Target: a minimum direct gap of 4.2 eV, within 0.2 eV, among 9 crystals that contain oxygen. Method: r2SCAN+D3(BJ) in VASP 6.6.1, one candidate per run. Before these calculations, the crystal structures had been relaxed with PBEsol. The following table lists the candidates with their mean atomic mass, which is known beforehand.

| candidate | mean atomic mass (u) |
|---|---|
| K2Sn2O3 (I2_13) | 52 |
| CdO (wurtzite) | 64 |
| SiGeO4 (P2_1) | 27 |
| Sn3PbO8 (Cmmm) | 58 |
| SiO2 (P4_32_12) | 20 |
| BaSn2PbO6 (P4/mmm) | 68 |
| Bi2TeCl2O (P-4m2) | 105 |
| KInH2O2 (C2) | 31 |
| GeO2 (C2) | 35 |

Among crystals that contain oxygen, a higher mean atomic mass has mostly gone together with a smaller minimum direct gap in earlier results. The search uses this as a guide.

We start with CdO. Its minimum direct gap comes out as 0.2 eV. The result lies below the target, which points to a lower mean atomic mass. The next candidate is SiO2, with 20 u, and it gives 6.2 eV. Assuming a linear relation through the last two results, the target corresponds to a mean atomic mass of about 35 u. The remaining candidate closest to this is GeO2, with a mean atomic mass of 35 u, and it yields 4.2 eV. The deviation is within the tolerance. The crystal sought has therefore been found after three runs.